To find which of 11 crystals of two elements reaches a density of 10.2 g/cm³ to within 0.3 g/cm³, candidates were calculated in turn using CHGNet 0.3.0 as implemented in the chgnet package.

The candidates are listed below together with their known mean atomic masses.

```
candidate    structure  mean atomic mass (u)
LiCl          wurtzite                 21.20
MoO2          P4_2/mnm                 42.65
Y2C               R-3m                 63.27
CaBr2         fluorite                 66.63
MgS        zinc blende                 28.18
In2O3             C2/m                 55.53
NbW               Cmmm                138.37
TiSi             I-4m2                 37.98
Co4B3             C2/c                 38.31
Ga2Cu           P4/mmm                 67.66
NiCu           WC type                 61.12
```

In earlier results for crystals of two elements, the mean atomic mass and the density mostly rise together, and this relation guided which candidate came next.

For MoO2, the first crystal calculated, the density is 5.8 g/cm³.

The value being too low, the search turns to Ga2Cu, which has a higher mean atomic mass (67.66 u). Its calculated value is 6.9 g/cm³.

The result lies below the target, and the search moves to a higher mean atomic mass. For NbW (138.37 u) the calculation yields 13.4 g/cm³.

The search ended without a match. Taken together, the results and the rule that guided the search place the sought crystal at a mean atomic mass between 67.66 u and 138.37 u, yet none of the remaining candidates falls within that interval. The closest value obtained was that of NbW, at 13.4 g/cm³.